We seek the pressure that brings the lattice parameter a of Li2O (antifluorite) to 4.528 Å. The tolerance is 0.004 Å. Calculations use r2SCAN in VASP 6.6.1. Calculations are available only at 0, 1.5, 3, 4.5 and 6 GPa.

Run one uses 0 GPa and gives 4.573 Å. So far the value is too high. The next setting is 3 GPa, chosen because pressure usually shortens the lattice parameters. It gives 4.526 Å.

This value is close enough to 4.528 Å. The search is complete after two runs. Interpolated, the setting for exactly 4.528 Å is about 2.87 GPa.